Finding the biaxial strain in the (110) plane that gives ScIr2 (cubic Laves) a chosen volume per atom

The task is to find the biaxial strain in the (110) plane at which the volume per atom of ScIr2 (cubic Laves) reaches 17.098 Å³, within 0.020 Å³. Calculations with PBE in VASP answer it. The search is limited to -0.8, 0, +0.8 and +1.6 %. Runs cannot be made at any other setting.

The search starts at -0.8 %. The result is 16.761 Å³. The value so far is too low. It is known that stretching a crystal usually gives it more volume. The next setting is therefore 0 %. It gives 16.926 Å³. A linear estimate from the last two runs points to about +0.83 %. The closest setting that can be used is +0.8 %. The result there is 17.092 Å³. The run at +0.8 % gives 17.092 Å³. That meets the target of 17.098 Å³. The search took three runs.